Adjusting pressure to reach a target lattice parameter a for CuAg4AuSn4 (Pm)

PET-OMat-S calculations in UPET 0.3.1 are used to find the pressure at which CuAg4AuSn4 (Pm) has a lattice parameter a of 6.07 Å, to within 0.01 Å. Only the settings 0, 1, 2 and 4 GPa are open for runs.

Starting at 0 GPa, the result is 6.11 Å.

So far the result is too high. Because pressure usually shortens the lattice parameters, the search moves to 1 GPa. The result there is 6.07 Å.

This meets the target within the tolerance, and no further runs are needed.